### On the pressure at which Cd4SeS3 (P3m1) attains a set volume per atom

Target: a volume per atom of 25.57 Å³ for Cd4SeS3 (P3m1), within 0.10 Å³, reached by adjusting the pressure. Each run is a Stillinger-Weber calculation in LAMMPS. No settings other than 0, 2, 4 and 8 GPa are available for runs.

The first run is made at 8 GPa. Result: 22.73 Å³. The value so far is too low. Since pressure lowers the volume per atom, 2 GPa was run next. It gave 24.71 Å³. A linear estimate from the last two runs puts the target near −0.6 GPa. The closest setting available is 0 GPa, which gives 25.53 Å³. The target is reached within the tolerance, and the search is stopped.